Target: minimum direct gap = 1.594 eV ± 0.100 eV. Candidates: 10 crystals of space group C2. Method: LDA in GPAW 26.7.0, one candidate per run. For every candidate the mean atomic mass is available in advance:

```
candidate      mean atomic mass (u)
ZrHf2Si2SnO12                 45.28
ZrSi2O6                       27.04
Li2In2Se3S                    64.06
HfSi2O6                       36.74
Si2SnO6                       30.10
Si2CO6                        18.24
SiO2                          20.03
MgV2CdO7                      31.87
V2CdHgO7                      47.90
TiSi2O6                       22.23
```

Earlier results for crystals of space group C2 show that those with a higher mean atomic mass mostly have a smaller minimum direct gap. This guides the choice of the next candidate.

1. ZrHf2Si2SnO12 is calculated first. Its minimum direct gap is 3.839 eV.
2. Since the value lies above the target, Li2In2Se3S is chosen for its higher mean atomic mass of 64.06 u. It yields 1.630 eV.

This crystal is the one sought, and the search ends after two runs.